A screen of crystals that contain zinc for a chosen shear modulus

The task is to find, among 12 crystals that contain zinc, a crystal with a shear modulus of 56.6 GPa within 2.0 GPa. We calculate one candidate after another with SevenNet-0, using SevenNet 0.13.0. The table below lists the volume per atom for each candidate, taken from earlier calculations.

```json
[
  {"candidate": "Ba2Ca2Zn3HgO8 (P4/mmm)", "volume per atom (Å³)": 15.654},
  {"candidate": "MgZn6CdO8 (Pm)", "volume per atom (Å³)": 12.912},
  {"candidate": "Zn4Cd3O7 (Imm2)", "volume per atom (Å³)": 14.237},
  {"candidate": "Zn3Be3Se2S4 (Cm)", "volume per atom (Å³)": 18.383},
  {"candidate": "Zn3W (Cu3Au type)", "volume per atom (Å³)": 14.482},
  {"candidate": "Mg6ZnSn (P4/mmm)", "volume per atom (Å³)": 21.623},
  {"candidate": "Zn2Co3Ni3C2 (R-3m)", "volume per atom (Å³)": 10.627},
  {"candidate": "Mg3Zn2CdSe3S3 (P31m)", "volume per atom (Å³)": 24.330},
  {"candidate": "Zn5Te3Se2 (Cm)", "volume per atom (Å³)": 27.090},
  {"candidate": "Zn2Al3GaO8 (R-3m)", "volume per atom (Å³)": 10.017},
  {"candidate": "Zn2Be2SeS3 (P3m1)", "volume per atom (Å³)": 18.164},
  {"candidate": "Zn4SO3 (P-43m)", "volume per atom (Å³)": 14.115}
]
```

To choose the next candidate, I rely on earlier results for crystals that contain zinc: those with a larger volume per atom mostly have a lower shear modulus.

The first candidate is MgZn6CdO8, and its shear modulus is 36.0 GPa. This is below the target, so we pick a crystal with a smaller volume per atom next: Zn2Al3GaO8, with a volume per atom of 10.017 Å³. It gives 82.8 GPa. A straight line through the last two results places the target at a volume per atom of about 11.638 Å³. Of the remaining candidates, Zn2Co3Ni3C2 comes closest (10.627 Å³), and it gives 57.9 GPa. The search stops here, after three runs, because this crystal meets the target closely enough.